# Which share of Te replaced by S gives CdTe (zinc blende) the mean nearest-neighbour distance we want

This search looks for the share of Te replaced by S that gives CdTe (zinc blende) a mean nearest-neighbour distance of 2.582 Å, within 0.010 Å. All runs use Stillinger-Weber in LAMMPS. Runs can only be done at the following settings: 0, 25, 50, 75 and 100 %.

The first run, at 25 %, gives 2.660 Å.

That is too high, and from one run we cannot tell which way to go, so the second run is at 0 %. It gives 2.805 Å.

From a straight line through the last two points, the target should be at roughly 38 %. At 50 %, the nearest setting, we get 2.620 Å.

We are closer but not yet there, so the next run goes further, to 75 %. It gives 2.578 Å.

The target of 2.582 Å is met within the tolerance, and the search ends here.